A search over the pressure for a given c-axis thermal expansion coefficient at 300 K of HfO2 (P4_2/nmc)

Using PBEsol in Quantum ESPRESSO 7.5, we searched for the pressure at which the c-axis thermal expansion coefficient at 300 K of HfO2 (P4_2/nmc) equalled 11.90 ×10⁻⁶/K within 0.20 ×10⁻⁶/K. Runs could be carried out only at 0, 2.5, 5 and 7.5 GPa, so the search was restricted to these settings.

The first run, at 0 GPa, gave 13.94 ×10⁻⁶/K. With the first run at the end of the available range and its result too high, every remaining candidate lay on one side. We took 2.5 GPa next and obtained 12.00 ×10⁻⁶/K. This was within the tolerance of the target, and the search ended after two runs.